Calculations with SevenNet-0 in SevenNet are used to find which of 10 crystals that contain zirconium reaches a formation energy of -0.524 eV/atom, within 0.100 eV/atom. We go through the candidates one by one.

Before we begin, it helps to see what is known. Earlier calculations give the following mean nearest-neighbour distances for the candidates.

```
candidate   structure  mean nearest-neighbour distance (Å)
ZrTaMo           Cmmm                                 2.77
NaLaZr2O6       I-42m                                 2.20
ZrHfCo4Si4       Cmmm                                 2.37
Sr3ZrRhO7        I4mm                                 2.17
ZrHf3Mn8         P3m1                                 2.57
SrSc2ZrO6         R32                                 2.07
Ca2ZrTiO6      P4/mmm                                 2.15
ZrSi3Ge4         P3m1                                 2.44
BaCaZr2O6       Fm-3m                                 2.28
KZr2BiO6         Pmm2                                 2.17
```

A trend from earlier results guides the choice. Among crystals that contain zirconium, those whose mean nearest-neighbour distance is larger mostly have a formation energy that is higher.

1. First in line is Sr3ZrRhO7. The calculated formation energy is -2.481 eV/atom.
2. The result falls short of the target. So we look for a larger mean nearest-neighbour distance and take ZrSi3Ge4, with 2.44 Å. Its result is 0.079 eV/atom.
3. Drawing a straight line through the last two results, we expect the target near a mean nearest-neighbour distance of 2.38 Å. The closest remaining candidate is ZrHfCo4Si4 at 2.37 Å, and it gives -0.813 eV/atom.

The search ends here without a match. Judging by the results so far and the rule that guided the search, the wanted crystal should have a mean nearest-neighbour distance between 2.37 Å and 2.44 Å. None of the untried candidates falls in that range. The closest result came from ZrHfCo4Si4, at -0.813 eV/atom.